The band gap of Al3NO3 (R-3m) depends on the strain along [0001] under uniaxial stress. Target: 4.09 eV, tolerance 0.01 eV. Each run is a PBEsol calculation in FLEUR MaX-R8.1. The run grid is fixed at -1, 0, +1 and +2 %. Points between these settings cannot be run.

Run 1 at +2 % gives 4.04 eV.
The first run used a setting at the end of the range. Its result was too low. Only settings on one side remain. The next run uses 0 %. It gives 4.12 eV.
A straight line through the last two runs reaches the target at about +0.8 %. The nearest available setting is +1 %. It gives 4.09 eV.
That meets the target of 4.09 eV within the tolerance. No further runs are needed.